Solution: a crystal among crystals of three elements with a set band gap

We search 10 crystals of three elements for a band gap of 3.2 eV, allowing 0.2 eV. The candidates are calculated one after another with PBE0, using the unnamed plane-wave code. The structures used here come from an earlier relaxation with PBE+D3(BJ).

The mean atomic mass of every candidate is already known and is listed below.

<table>
<tr><th>candidate</th><th>structure</th><th>mean atomic mass (u)</th></tr>
<tr><td>TiSiS4</td><td>P-4m2</td><td>34</td></tr>
<tr><td>MgCdCl4</td><td>C2/m</td><td>46</td></tr>
<tr><td>VBrCl</td><td>Cm</td><td>55</td></tr>
<tr><td>MgHgI4</td><td>P-4m2</td><td>122</td></tr>
<tr><td>W2Te3Se</td><td>P3m1</td><td>138</td></tr>
<tr><td>GeSnF8</td><td>C2/m</td><td>34</td></tr>
<tr><td>ZnHgI4</td><td>P-4m2</td><td>129</td></tr>
<tr><td>CrMoO6</td><td>Pm</td><td>30</td></tr>
<tr><td>In4Se3S</td><td>R3m</td><td>91</td></tr>
<tr><td>WMo3Se8</td><td>P-6m2</td><td>92</td></tr>
</table>

In crystals of three elements, as earlier results show, the band gap is mostly smaller where the mean atomic mass is higher. This points to which candidate to take.

Our first choice is GeSnF8, and its band gap is 6.3 eV. The result is above the target. We therefore turn to a crystal with a higher mean atomic mass, namely MgHgI4 (122 u), and obtain 3.4 eV. This is the crystal we were looking for, so the search ends here.